# Screening crystals that contain phosphorus for a target minimum direct gap

The task is to find which of 10 crystals that contain phosphorus has a minimum direct gap of 0.49 eV, within 0.07 eV. The minimum direct gap is calculated for one candidate at a time with r2SCAN+D3(BJ) in VASP 6.6.1. Structural relaxation preceded the calculations and was carried out with r2SCAN. The following table lists the mean atomic mass, already known, for each candidate.

```
candidate    structure  mean atomic mass (u)
AlIn2P3             Cc                  58.3
AlSiP              R3m                  28.7
Al6As5P             Cm                  47.3
Ga6SbAs2P3          Cm                  65.2
MgPbAsP     I2_12_12_1                  84.4
MgGeAsP     I2_12_12_1                  50.7
Al4Ga2AsP5          Cm                  39.8
Ga5As4P            R3m                  67.9
InBP2              R3m                  46.9
CsPH2O4         P2_1/m                  28.7
```

The selection relies on a trend seen in earlier results for crystals that contain phosphorus: a higher mean atomic mass mostly accompanies a smaller minimum direct gap.

1. The search begins with Ga6SbAs2P3, which gives 0.77 eV.
2. This is above the target, so a crystal with a higher mean atomic mass is taken next: Ga5As4P, with a mean atomic mass of 67.9 u. It gives 1.13 eV.
3. The value for Ga5As4P runs counter to the rule of thumb and moves away from the target. Factors other than the mean atomic mass evidently contribute, and further candidates are examined. With the value too high, the next choice is MgPbAsP, whose mean atomic mass of 84.4 u is higher. The calculation gives 0.46 eV.

The result agrees with the target of 0.49 eV within the tolerance, and this crystal is therefore the one that was sought.